The biaxial strain in the (0001) plane is varied until the minimum direct gap of MoTeSe (P6_3mc) lies within 0.01 eV of 1.63 eV. The minimum direct gap is obtained with HSE06@PBE in GPAW. The structures were not relaxed with the method used here but with rev-vdW-DF2. Only the settings 0, +0.5, +1 and +1.5 % are available for calculation.

Run 1 is at 0 % and gives 1.78 eV. A value that is too high at the end of the range leaves only one direction open. This was the case for the first run. The next run used +1 %. The calculation gave 1.68 eV. Drawing a straight line through the last two runs gives about +1.50 %. At +1.5 %, the nearest available setting, the result is 1.63 eV. The target is met within the tolerance. The search ends with this run.